**Effective electron mass across crystals of 5 elements and the search for a target value**

The question here is which of 15 crystals of 5 elements has an effective electron mass of 2.1 mₑ, within 0.1 mₑ. The effective electron mass is calculated with r2SCAN in VASP 6.6.1, one candidate at a time.

We already have the band gap of each candidate from earlier calculations. I have listed them here:

```
candidate,structure,band gap (eV)
KCdCClO3,P-6m2,2.14
Mg2ZnCdSe2S2,C2/m,1.10
BaSrHfTiO6,F-43m,2.91
CdCu2GeSe2S2,C2,0.45
CaZrHfPbO6,F-43m,3.61
La2C2BrN4Cl,Pm,3.68
B12BiSb2As3P6,Pm,0.69
NaLiTaNbSe6,Cm,1.06
ScAlGa2In4O12,P1,2.28
KMgNiIO6,P312,2.47
WPb3BrClO5,Cmcm,2.79
ZrSi4Ge2SnO16,Cm,3.34
Mg2Zn2Cd4Te5Se3,Pm,1.20
BaNaTiBiO6,F-43m,1.15
TiFePbBiO6,Imm2,1.45
```

For crystals of 5 elements, earlier results suggest that the band gap and the effective electron mass mostly rise together: a larger band gap tends to mean a larger effective electron mass. I chose the candidates with this in mind. First came Mg2Zn2Cd4Te5Se3. Its effective electron mass came out at 0.1 mₑ. The value is too low, so the next choice was La2C2BrN4Cl, whose band gap is larger at 3.68 eV. It came out at 2.1 mₑ. That matches the target of 2.1 mₑ within the tolerance, so this is the crystal I was looking for. It took two runs to find it.